We search 11 crystals that contain antimony for a minimum direct gap of 3.18 eV, allowing a tolerance of 0.10 eV. Each candidate is treated individually with GPAW 26.7.0 at the PBE level. Prior to these calculations, all structures had been relaxed using r2SCAN.

For every candidate, the mean atomic mass is available beforehand and is summarized in the table.

| candidate | structure | mean atomic mass (u) |
|---|---|---|
| Al2GaSb2As | Imm2 | 73.7 |
| Al2InSb2As | Cm | 81.2 |
| Ga3Sb2P | Imm2 | 80.6 |
| TaNbSb2O10 | Pm | 48.4 |
| CsSbF6 | R-3 | 46.1 |
| Bi5Sb3Te12 | Pm | 147.1 |
| K2CuSbCl6 | Fm-3m | 47.6 |
| KSbO3 | R-3 | 41.8 |
| TlSbO3 | R-3 | 74.8 |
| Bi5Sb3S12 | Pm | 89.7 |
| AgSbO3 | R-3 | 55.5 |

For crystals that contain antimony, prior data suggest that the mean atomic mass and the minimum direct gap move in opposite directions: a higher mean atomic mass mostly coincides with a smaller minimum direct gap. This relation is used to guide the search.

For the first candidate, TlSbO3, the calculation yields 2.55 eV. The value lies below the target. The next candidate, AgSbO3, has a lower mean atomic mass of 55.5 u and gives 0.21 eV. Contrary to the rule of thumb, AgSbO3 moved the result away from the target. Evidently the mean atomic mass does not account for everything, and the search goes on. With the result too low, KSbO3 is selected for its lower mean atomic mass (41.8 u). Its calculated value is 3.23 eV. This crystal is therefore the one sought, and the search ends after three runs.